**Finding the share of Al replaced by Ga that gives Al4CO4 (Cmc2_1) a target band gap**

Target: a band gap of 4.6 eV for Al4CO4 (Cmc2_1), to within 0.1 eV, by varying the share of Al replaced by Ga. Calculations were done with HSE06@PBE in GPAW. The crystal structures had been relaxed beforehand with PBEsol. Only 0, 37.5, 50, 87.5 and 100 % can be used as settings for the runs.

Starting at 0 %, we obtain 5.1 eV. Starting from an extreme setting gave a value above the target. That leaves only the settings on one side, and 37.5 % comes next, at 4.8 eV. From the last two runs, a linear estimate gives roughly 63 %. The run at 50 %, the closest available, yields 4.6 eV. That meets the tolerance, and the search finishes after three runs.

Every run mentioned above appears in the table that follows, listed in order of calculation.

```
share replaced (%)  band gap (eV)
0                             5.1
37.5                          4.8
50                            4.6
```